To find the biaxial strain in the (010) plane giving Al2InN3 (Cm) a mean nearest-neighbour distance of 1.9657 Å (tolerance 0.0010 Å), a series of SevenNet-l3i5 calculations was run in SevenNet. Runs are limited to 0, +1, +2 and +3 %.

A first calculation at +2 % yields 1.9573 Å.

The last value is too low. Because stretching a crystal usually moves its atoms apart, the search moves to +3 %. The result there is 1.9653 Å. This meets the target of 1.9657 Å within the tolerance, and the search stops here.